Looking for a target effective hole mass among crystals that contain sulfur

Here's the question. We have 10 crystals that contain sulfur. Which one has an effective hole mass of 0.165 mₑ, within 0.020 mₑ? We calculate the effective hole mass with PBE+D3 in SIESTA, one candidate at a time. Earlier calculations gave the minimum direct gap for every candidate. The table lists them.

| candidate | structure | minimum direct gap (eV) |
|---|---|---|
| Ga3In5Se5S3 | Pm | 0.5 |
| BiSBr | Pnma | 1.9 |
| ZnCd5Se4S2 | P3m1 | 0.8 |
| Cd3HgSeS3 | Pm | 0.6 |
| MgHgS2 | P-4m2 | 1.3 |
| La2TeS2 | I4/mmm | 1.1 |
| Zn6TeSeS4 | R3 | 1.6 |
| Ga2In2Se3S | Cm | 0.4 |
| Al2SeS | P-6m2 | 2.4 |
| BaS | rock salt | 2.5 |

For crystals that contain sulfur, a larger minimum direct gap mostly goes with a larger effective hole mass. That is what earlier results show. So it guides our choice. We start with Zn6TeSeS4. Its effective hole mass comes out at 0.372 mₑ. The value is too high, so we move to a smaller minimum direct gap. We take ZnCd5Se4S2 (0.8 eV) and get 0.312 mₑ. Too high. So next we want a smaller minimum direct gap. That's Ga3In5Se5S3, at 0.5 eV. It gives 0.170 mₑ. Good. This is the crystal we wanted.